### Strain normal to the plane of GeBiSbTe4 (R3m) as a function of biaxial strain in the (0001) plane

The aim is to find the biaxial strain in the (0001) plane at which the strain normal to the plane of GeBiSbTe4 (R3m) reaches -2.6 %, within 0.2 %. This is determined by calculations with MACE-MPA-0 in MACE. The setting can take only the values -2, -1, +1 and +2 %, and no others are available for calculation.

The search begins at +1 %, where the result is -1.2 %. At this stage the result was too high. It is known that a crystal that is stretched in a plane usually gets thinner across it. Accordingly, the search moved to +2 %, where the calculated value was -2.5 %. The run at +2 % gives -2.5 %, which meets the target. In total, two runs were made.